**Searching films with (11-20) faces that contain tin for a target ionisation energy**

In this example we had 12 films with (11-20) faces that contain tin and wanted to find one with an ionisation energy of 4.941 eV, within 0.020 eV. We calculated the ionisation energy with PBE in the unnamed code, one candidate at a time.

The band gap of each candidate was already known from earlier calculations. We listed these values in the table below.

```json
[
  {"candidate": "GeSn2Te2Se(11-20)", "crystal structure": "P3m1", "film": "4.3 Å", "band gap (eV)": 0.9},
  {"candidate": "RbTlSnF6(11-20)", "crystal structure": "P3m1", "film": "6.2 Å", "band gap (eV)": 4.8},
  {"candidate": "SnPbTeS(11-20)", "crystal structure": "R3m", "film": "11.0 Å", "band gap (eV)": 0.5},
  {"candidate": "SiGe4Sn(11-20)", "crystal structure": "P3m1", "film": "8.3 Å, H-capped", "band gap (eV)": 0.9},
  {"candidate": "Si2Sn(11-20)", "crystal structure": "P3m1", "film": "8.3 Å, H-capped", "band gap (eV)": 1.2},
  {"candidate": "Ge3Sn(11-20)", "crystal structure": "R3m", "film": "4.2 Å, H-capped", "band gap (eV)": 1.5},
  {"candidate": "GeSn4C3(11-20)", "crystal structure": "P3m1", "film": "3.8 Å", "band gap (eV)": 0.6},
  {"candidate": "Si5Sn(11-20)", "crystal structure": "P3m1", "film": "6.0 Å, H-capped", "band gap (eV)": 1.5},
  {"candidate": "GeSn(11-20)", "crystal structure": "R-3m", "film": "8.8 Å, H-capped", "band gap (eV)": 0.2},
  {"candidate": "Sn4PbTe2S3(11-20)", "crystal structure": "R3m", "film": "8.6 Å", "band gap (eV)": 1.0},
  {"candidate": "NaSnP(11-20)", "crystal structure": "P6_3mc", "film": "7.9 Å", "band gap (eV)": 1.0},
  {"candidate": "SnPb4Te2Se3(11-20)", "crystal structure": "R3m", "film": "8.9 Å", "band gap (eV)": 1.0}
]
```

From earlier results we knew that, for films with (11-20) faces that contain tin, the ionisation energy mostly rose with the band gap. So when we needed a higher ionisation energy, we looked at candidates with a larger band gap.

As the first candidate we took GeSn(11-20). The result was 4.521 eV. Since the value was too low, the next candidate needed a larger band gap. We took SiGe4Sn(11-20) (0.9 eV), which gave 4.531 eV. This was too low, so next we chose a crystal with a larger band gap: Ge3Sn(11-20), whose band gap is 1.5 eV. It gave 4.951 eV. Its result fell within the tolerance of the target, and we ended the search after three runs.